**Finding the pressure at which W3MoSe12 (P4) reaches a given mean nearest-neighbour distance**

We seek the pressure at which W3MoSe12 (P4) has a mean nearest-neighbour distance of 2.3677 Å. A deviation of 0.0001 Å is accepted. The mean nearest-neighbour distance is calculated with GFN1-xTB, using tblite 0.8.0. Calculations are available only at the following settings: 0, 1, 2 and 4 GPa.

At 2 GPa, the starting point, the value is 2.3635 Å. So far the result is too low. It is known that pressure usually brings the atoms closer together. The search therefore moves to 0 GPa. The value there is 2.3679 Å. Between 0 GPa and 2 GPa the value must pass the target. The setting 1 GPa lies in that interval. It gives 2.3674 Å. The target of 2.3677 Å falls between the results of 0 GPa and 1 GPa, which are adjacent settings. Both miss the tolerance. We therefore report 0 GPa as the closest, with 2.3679 Å. A linear estimate gives about 0.4 GPa for the target.